At which biaxial strain in the (001) plane does the density of AuSn4 (Ccce) come to 8.790 g/cm³, within 0.010 g/cm³? I tried to answer this with PBEsol calculations in VASP. I could only run the calculations at -1, 0, +1 and +2 %, so the answer has to come from those settings.

At 0 %, the result is 8.961 g/cm³.

So far the value was too high. It is well established that stretching a crystal usually lowers its density, so the next setting to try was +2 %, and it gave 8.792 g/cm³.

This is within the tolerance, so the search is over.